The question is which thickness of a film with (10-10) faces brings the minimum direct gap of CdS (wurtzite) to 1.95 eV within 0.03 eV. I calculate this with PBEsol in GPAW. The available settings are 3.6, 7.2, 10.7 and 14.3 Å, and I have no runs between them.

The run at 10.7 Å comes first and gives 1.42 eV. The result lies below the target, but the direction is not yet clear from one run, so I try 7.2 Å. That gives 1.57 eV. That moved in the right direction but fell short, so the next run is at 3.6 Å, further on, with 1.96 eV. This is within the tolerance, so I stopped after three runs.